Here 17 films with (010) faces are checked one at a time for an ionisation energy of 6.18 eV, to within 0.07 eV, using LDA in CP2K. The geometries used here had been relaxed with r2SCAN first. From earlier calculations, we already know the band gap of every candidate. The table lists them.

| candidate | crystal structure | film | band gap (eV) |
|---|---|---|---|
| AlInBSb3(010) | Cm | 6.2 Å | 0.2 |
| KCSN(010) | Pbcm | 6.6 Å | 4.2 |
| Al4As3P(010) | Cm | 9.9 Å | 1.7 |
| V2Mn2O7(010) | C2/m | 12.8 Å | 0.4 |
| Cd2HgTe2S(010) | Imm2 | 4.5 Å | 1.1 |
| Al2AsN(010) | Cm | 3.6 Å | 2.4 |
| MgZnO2(010) | Cm | 6.5 Å | 2.0 |
| ScOF(010) | P2_1/c | 5.1 Å | 2.8 |
| Al2In2BP5(010) | Cm | 5.8 Å | 0.4 |
| Sc4InN5(010) | Immm | 9.0 Å | 0.7 |
| Al2GaInSb4(010) | Cm | 11.0 Å | 0.6 |
| AlGa3P2N2(010) | Cm | 8.8 Å | 1.3 |
| ZnCdHgTe3(010) | Imm2 | 4.5 Å | 1.7 |
| Al5SbAs3P(010) | Cm | 8.1 Å | 1.2 |
| BiSeI(010) | Pnma | 8.5 Å | 1.8 |
| GaIn2Sb3(010) | Imm2 | 13.5 Å | 0.2 |
| InAgS2(010) | Pna2_1 | 8.2 Å | 1.2 |

The choice is guided by earlier results for films with (010) faces. There, crystals with a larger band gap mostly had a higher ionisation energy.

We start with Al2In2BP5(010) and get 5.48 eV.

The value falls short, so we pick Al4As3P(010), with a larger band gap of 1.7 eV. Its result is 5.60 eV.

That is too low, so next is a crystal with a larger band gap. This is ScOF(010), at 2.8 eV, and it gives 4.17 eV.

ScOF(010) went the wrong way, which shows that the band gap alone does not settle it. Since the result is too low, we turn to KCSN(010), which has a larger band gap (4.2 eV). It gives 6.21 eV.

That fits the target of 6.18 eV. The crystal is found after four runs.